**Share of Al replaced by Ga and the bulk modulus of AlAs (rock salt)**

Goal: find the share of Al replaced by Ga at which the bulk modulus of AlAs (rock salt) reaches 73.46 GPa, within 0.60 GPa. Calculations with PBE in CP2K 2026.2 are used to answer this. Only 0, 25, 50, 75 and 100 % are available as settings for the runs.

Run 1, at 100 %, comes out at 71.73 GPa. With the starting run at the edge of the range and its value too low, all remaining candidates lie on one side. Result for 50 %: 77.19 GPa.

The target should fall at about 84 %, going by a straight line through the last two runs. 75 % is the nearest available choice and gives 74.80 GPa. No setting meets the tolerance. 75 % and 100 % are neighbours and bracket 73.46 GPa, yet both miss. The nearer one is 75 %, with 74.80 GPa. Linear interpolation puts the target at roughly 86 %.

All runs described above are listed below in the order they were made.

| share replaced (%) | bulk modulus (GPa) |
|---|---|
| 100 | 71.73 |
| 50 | 77.19 |
| 75 | 74.80 |